Using UPET with PET-OMat-S+D3(BJ), I determine which of 17 crystals that contain germanium has a Debye temperature of 769.8 K, to within 20.0 K, by calculating one candidate after another. From earlier calculations I already have the mean nearest-neighbour distance for every candidate:

| candidate | mean nearest-neighbour distance (Å) |
|---|---|
| Si3Ge3N8 (R3) | 1.76 |
| SrAlGeH (P3m1) | 2.12 |
| MgGeSbAs (I2_12_12_1) | 2.55 |
| Cd2Ge2AsP3 (C2) | 2.40 |
| Cu2HgGeTe4 (I-42m) | 2.60 |
| Hf5GeN8 (Pm) | 2.00 |
| Mg2GeSnN4 (Pc) | 1.97 |
| Si2Ge3SnN8 (Pm) | 1.80 |
| In2GeTe (I-42d) | 2.71 |
| SiGe5N8 (I-4) | 1.81 |
| Ge3Sn3N8 (Imm2) | 2.00 |
| SiGe5N8 (R-3m) | 1.91 |
| Si6GeSn5 (P3m1) | 2.48 |
| Hf2GeN4 (Imma) | 2.03 |
| MgCdGe2P4 (I-4) | 2.38 |
| Hf3Si6Ge3N16 (P1) | 1.77 |
| Hf5GeN8 (R-3m) | 2.08 |

Earlier results for crystals that contain germanium show that those with a larger mean nearest-neighbour distance mostly have a lower Debye temperature. I use this to guide the choice of the next candidate.

For the first candidate, Hf3Si6Ge3N16, the result is 528.8 K. The value is below the target. I move to Si3Ge3N8, whose mean nearest-neighbour distance is smaller (1.76 Å), and obtain 770.5 K. This crystal is the one I was looking for, so the search ends here.